## Searching crystals of space group P3_121 for a given effective electron mass

The task is to find, among 10 crystals of space group P3_121, a crystal whose effective electron mass is 0.572 mₑ to within 0.010 mₑ. I run r2SCAN calculations in VASP for one candidate after another.

The following table lists the minimum direct gap for every candidate, as known from earlier calculations.

| candidate | minimum direct gap (eV) |
|---|---|
| HgTe | 1.054 |
| In2O3 | 0.933 |
| TiO2 | 3.986 |
| GaPO4 | 5.461 |
| InNO4 | 2.790 |
| AlNO4 | 6.486 |
| InAsO4 | 3.169 |
| AlAsO4 | 4.975 |
| InPO4 | 3.894 |
| InSbO4 | 2.361 |

Earlier results on crystals of space group P3_121 link a larger minimum direct gap to a larger effective electron mass in most cases, and I rely on that when picking candidates.

My first calculation is for GaPO4, and it gives 0.502 mₑ. The result lies below the target. Next I take AlNO4, with a larger minimum direct gap of 6.486 eV, and obtain 0.574 mₑ. With this crystal I have found the one with 0.572 mₑ, after two runs in all.